# Selecting one of the crystals of the CsCl type by its maximum zone-centre phonon frequency without LO shift

Out of 8 crystals of the CsCl type, I want one whose maximum zone-centre phonon frequency without LO shift comes to 197 cm⁻¹ within 4 cm⁻¹. The calculations use rVV10 in VASP 6.6.1, and I do them for one candidate at a time. For each candidate, the mean nearest-neighbour distance is known from earlier calculations:

| candidate | mean nearest-neighbour distance (Å) |
|---|---|
| NbRu | 2.7692 |
| MgAg | 2.8914 |
| MgPd | 2.7704 |
| TiNb | 2.8416 |
| YZn | 3.1042 |
| NbV | 2.7560 |
| TaNb | 2.8920 |
| NbW | 2.8264 |

Earlier results for crystals of the CsCl type show that those with a larger mean nearest-neighbour distance mostly have a lower maximum zone-centre phonon frequency without LO shift. This relation guides the choice among the candidates.

First run: NbW, giving 229 cm⁻¹. That is too high, so the next candidate should have a larger mean nearest-neighbour distance. I chose TaNb, whose mean nearest-neighbour distance is 2.8920 Å. It gives 194 cm⁻¹. The result meets the target value 197 cm⁻¹, so this is the crystal I was looking for.